**Finding a crystal with a chosen band gap among crystals of space group Pmm2**

Which of 10 crystals of space group Pmm2 has a band gap of 0.459 eV, within 0.100 eV? We calculate the band gap with revPBE in GPAW 26.7.0, one candidate at a time. Before these calculations, all structures were relaxed with r2SCAN. Here is the mean atomic mass of each candidate, known before the search begins.

```
candidate,mean atomic mass (u)
AlCu3Ag4,81.1
KScZr2O6,36.2
TaWC2,97.2
Nb3Al2Mo3,77.6
BaCaHf2O6,63.0
BaHf2SnO6,70.9
MgSnSeS,63.5
Pb2TeS,143.5
KLaZr2O6,45.6
Pb2SeS,131.4
```

We can use what earlier results tell us about crystals of space group Pmm2. In these, the ones with a higher mean atomic mass mostly have a smaller band gap, and this steers the search.

Our first calculation is for BaHf2SnO6, with a result of 3.263 eV. The result is above the target. We therefore move to a higher mean atomic mass and try Pb2SeS (131.4 u), which gives 0.444 eV. So this crystal is the one we were searching for, and we can stop here.